To identify, among 13 crystals of space group R3, a crystal with a formation energy of -2.464 eV/atom to within 0.100 eV/atom, r2SCAN calculations in VASP are carried out for one candidate after another.

For each candidate, the mean atomic mass is available beforehand, as shown below.

```
candidate      mean atomic mass (u)
Zn3Al2S6                         40
V2MnRuO6                         35
Li7TaO6                          23
CsCdP3O6                         39
Ru4SiSn3                         99
Ti3Cu2P6TeO24                    27
ScAl2InO6                        31
KNaSb2O6                         40
LiTi2BiO6                        41
Mg3SeS2                          36
Sc3GaO6                          30
V2IrRuO6                         49
InSnPS6                          51
```

The choice is guided by earlier results for crystals of space group R3, in which the formation energy is mostly higher where the mean atomic mass is higher.

For Mg3SeS2, the first crystal calculated, the formation energy is -1.593 eV/atom.

To lower the result, a candidate with a lower mean atomic mass is needed, and Ti3Cu2P6TeO24 (27 u) is calculated next, giving -2.378 eV/atom.

The result agrees with the target of -2.464 eV/atom to within the tolerance, so this crystal is the one required.